Calculations with PBE+D3(BJ) in VASP 6.6.1 are used to locate the pressure at which As3Se2S (P-3m1) has a change in volume per atom of −11.407 %, within 0.600 %. Calculations are available only at 5, 10, 15 and 20 GPa.

A first calculation at 5 GPa yields −6.787 %.

A value that is too high at the extreme setting of the range leaves only one direction open. The search continued with 10 GPa and obtained −11.290 %. The result is close enough to −11.407 % to lie within the tolerance, so the search stops here.